This entry searches 10 crystals of space group P-62m that contain phosphorus for one with a formation energy of -0.82 eV/atom, within 0.10 eV/atom. Candidates are calculated one by one with PET-MAD-S 1.6 in UPET. The volume per atom of each candidate is known from earlier calculations. The table lists them.

| candidate | volume per atom (Å³) |
|---|---|
| TaP | 18.0 |
| Ca3Hg3AsP2 | 23.0 |
| CaBPF10 | 11.9 |
| Ca3Ag3SbP2 | 21.6 |
| BaBPF10 | 14.8 |
| Ca3Ag3As2P | 20.9 |
| SrBPF10 | 13.1 |
| NaScAg2P2 | 18.3 |
| CaHgP | 22.5 |
| PbBPF10 | 13.6 |

In earlier data on crystals of space group P-62m that contain phosphorus, candidates whose volume per atom is larger mostly also have a formation energy that is higher. The next pick relies on this.

1. CaHgP is calculated first. It gives -0.63 eV/atom.
2. This is too high. The next candidate is Ca3Ag3As2P, whose volume per atom is smaller, at 20.9 Å³. It gives -0.89 eV/atom.

This crystal meets the target. Done.